# Screening crystals of four elements by band gap

To find which of 9 crystals of four elements has a band gap of 0.95 eV, within 0.10 eV, we run PW91 calculations in SIESTA 5.4.2 on one candidate at a time. Before these calculations, the structures had been relaxed with a different method, PBE. We already have the mean atomic mass for all of them, as listed below.

```
candidate           mean atomic mass (u)
AlInAsP (Pm)                        61.9
LaSc2AlO6 (R3)                      35.2
Sc2AlInO6 (R3)                      32.8
Si3Ge2SnC2 (P3m1)                   46.5
Al3InAs2P2 (Pm)                     50.9
BaSrTi2O6 (Fm-3m)                   41.7
ScPb2BiO6 (P4/mmm)                  76.4
Sr2NbRuO6 (P4/mmm)                  46.5
KLaSn2O6 (Amm2)                     51.1
```

For crystals of four elements, earlier results suggest that the band gap is mostly smaller when the mean atomic mass is higher. We let this guide the search. The calculation for Al3InAs2P2, the first candidate, gives 1.13 eV. Since the value is too high, the next candidate has a higher mean atomic mass: AlInAsP with 61.9 u, giving 0.97 eV. This crystal meets the target within the tolerance, and the search ends after two runs.